Finding the thickness of a film with (010) faces at which BaGa2As2 (P2_1/c) reaches a target band gap

The task is to bring the band gap of BaGa2As2 (P2_1/c) to 0.69 eV, within 0.01 eV, by changing the thickness of a film with (010) faces. Each run is a PBEsol calculation in GPAW. The choice is limited to 4.9, 9.9, 14.8 and 19.7 Å. A run at a setting in between is not possible.

At 19.7 Å, the first run gives 0.86 eV. We started at an extreme setting. The value there is too high. This leaves settings on one side only. Next comes 9.9 Å, with a result of 0.69 eV. That is within the tolerance, so the search stops here.